Let's find which biaxial strain in the (001) plane brings the volume per atom of CuPtSn2 (Pnnm) to 18.780 Å³, within 0.050 Å³. The calculations use PET-OMAD-S in UPET 0.3.1. We can only run the calculation at a fixed set of settings, namely -3, -1.5, 0, +1.5 and +3 %.

We start at +3 % and get 19.670 Å³. The value so far is too high. We know that stretching a crystal usually gives it more volume, so the next setting should lie on the side that corrects this. That points to +1.5 %, which gives 19.422 Å³. A linear estimate from the last two points puts the target near -2.4 %. So we go to -3 %, the closest available setting, and get 18.644 Å³. Somewhere between -3 % and +1.5 % the target must be reached, so we try 0 % next and get 19.162 Å³. We've bracketed the target between -3 % and 0 %. So we go to -1.5 %, between the two, and get 18.906 Å³. The search ends without a match. Settings -3 % and -1.5 % are neighbours, and the target of 18.780 Å³ lies between their results, but neither result is within the tolerance. The closer of the two is -1.5 %, at 18.906 Å³. Drawing a straight line between the two results, the target would be reached at about -2.2 %.

The table below gathers the runs we just walked through, listed in the order they were done.

```
strain (%)  volume per atom (Å³)
3                         19.670
1.5                       19.422
-3                        18.644
0                         19.162
-1.5                      18.906
```